### Identification of a crystal of prescribed band gap among crystals of space group P1 that contain carbon

Which of 14 crystals of space group P1 that contain carbon has a band gap of 1.43 eV, within 0.10 eV? The band gap is calculated with PBE in VASP 6.6.1, one candidate at a time.

Known values of the mean atomic mass are given for all candidates in the following table.

```
candidate	mean atomic mass (u)
Ge9Sn5C6	66
Si5Pb11C4	123
H4C6NClO2	11
Si15C7	23
MgSi6C6	20
Si5C19	15
H22C6O5	5
Si4Sn15C	95
SiC7	14
SiHC	14
WC	98
Al7C6N7	18
Si32C	28
Zr2SiC2	47
```

Among crystals of space group P1 that contain carbon, those with a higher mean atomic mass have mostly been found to have a smaller band gap. The choice is guided accordingly.

A first calculation is made for H4C6NClO2, giving 3.25 eV.

Since the result is too high, a higher mean atomic mass is required. The candidate Ge9Sn5C6 (66 u) gives 0.00 eV.

By a straight line through the last two points, the target lies near a mean atomic mass of 42 u. Zr2SiC2, with 47 u, comes closest and gives 0.00 eV.

Since the result is too low, a lower mean atomic mass is required. The candidate SiC7 (14 u) gives 1.43 eV.

The target, 1.43 eV, is met by this crystal, which is therefore the one sought.